Using r2SCAN in the unnamed code, we search for the shear strain between [110] and [001] at which the product of resistivity and mean free path of ZrC (rock salt) lies within 0.050 ×10⁻¹⁶ Ω m² of 31.688 ×10⁻¹⁶ Ω m². Runs are available only at 0, +1.12, +2.25 and +3.38 %, and no intermediate settings may be used.

At 0 %, the starting point, the result is 32.200 ×10⁻¹⁶ Ω m². The first run sat at the very edge of the available settings, and its value came out too high. That leaves only one direction in which to move, so the next run uses +2.25 %. The result is 31.564 ×10⁻¹⁶ Ω m².

The results at 0 % and +2.25 % bracket the target, so we choose +1.12 % between them. This gives 31.723 ×10⁻¹⁶ Ω m². The result lies within the tolerance, and the search for 31.688 ×10⁻¹⁶ Ω m² is complete after three runs. An interpolation between the runs places the exact value of 31.688 ×10⁻¹⁶ Ω m² at about +1.37 %.